Question: at which strain along [1-100] under uniaxial stress does the density of TaNbN2 (P321) reach 10.73 g/cm³, within 0.01 g/cm³? The answer is obtained from SevenNet-l3i5 calculations in SevenNet. Calculations are available only at -1.5, -0.75, 0, +0.75 and +1.5 %.

The first run, at 0 %, gives 10.70 g/cm³. It is known that stretching a crystal usually lowers its density. As the value so far is too low, the search continued with -1.5 %. The result was 10.76 g/cm³.

The straight line through the previous two results meets the target at roughly -0.75 %, so the next run is at -0.75 %, the closest setting available. It gives 10.73 g/cm³. This satisfies the tolerance for the target value 10.73 g/cm³, and the search ends after three runs.